The aim is to identify, among 12 crystals of space group I4mm that contain germanium, a crystal with a density within 0.30 g/cm³ of 12.11 g/cm³. The density is obtained with PBEsol in the unnamed plane-wave code for a single candidate at a time.

Known in advance for all candidates is the mean atomic mass, as listed here:

| candidate | mean atomic mass (u) |
|---|---|
| BaAuSi2Ge | 92.62 |
| VWGe | 102.47 |
| BaAl2AuGe | 92.18 |
| W3MoSi4Ge4 | 87.53 |
| GePbTeO2 | 87.89 |
| WSiGe | 94.85 |
| ZrTiGe2O6 | 38.03 |
| SrIrGe3 | 99.55 |
| SrMg2InGe | 64.74 |
| WMo3Si4Ge4 | 72.88 |
| HfTi3Ge2 | 77.89 |
| SrPdGe3 | 82.39 |

The selection is guided by a trend found earlier for crystals of space group I4mm that contain germanium: those with a higher mean atomic mass tend to have a higher density.

The first calculation concerns BaAuSi2Ge, and the result is 7.40 g/cm³. Since the value is too low, VWGe is calculated next, its mean atomic mass (102.47 u) being higher. The result is 11.96 g/cm³. This crystal therefore meets the requirement, and the search ends.